The task is to find, among 14 crystals that contain cadmium, a crystal whose minimum direct gap is 2.1 eV within 0.1 eV. Each candidate is computed in turn with HSE03 in VASP 6.6.1. All geometries come from an earlier relaxation with r2SCAN.

Already available for each candidate is its mean atomic mass, as listed here.

| candidate | mean atomic mass (u) |
|---|---|
| BaCd2Sb2 (P-3m1) | 121.13 |
| Cd2P3I (C2/c) | 74.11 |
| BaCd2As2 (P-3m1) | 102.40 |
| Cd5TeSe2S2 (I-4m2) | 91.17 |
| Cd2SeS (R3m) | 83.96 |
| MgCdTe2 (R3m) | 97.98 |
| Mg4Cd3O7 (Imm2) | 39.03 |
| CdHgSeS (R3m) | 106.01 |
| Be4CdSe2S3 (R3m) | 40.26 |
| ZnCdTe2 (R3m) | 108.25 |
| CsCdF3 (cubic perovskite) | 60.46 |
| Cd8Te5Se3 (Pm) | 110.89 |
| Mg2ZnCdO4 (P4/mmm) | 36.30 |
| CdSnTe2 (R3m) | 121.58 |

Among crystals that contain cadmium, earlier results show that the minimum direct gap is mostly smaller where the mean atomic mass is higher. This rule guides the search.

1. We begin with MgCdTe2 and obtain 1.9 eV.
2. To bring the value up, the next candidate has a lower mean atomic mass: Cd5TeSe2S2 (91.17 u). It returns 1.2 eV.
3. Contrary to expectation, Cd5TeSe2S2 takes us further from the target, a sign that mean atomic mass is not all that counts. We continue searching. As the value falls short of the target, the next candidate should have a lower mean atomic mass. This is Cd2P3I, at 74.11 u, which gives 2.1 eV.

With this crystal the search ends after three runs.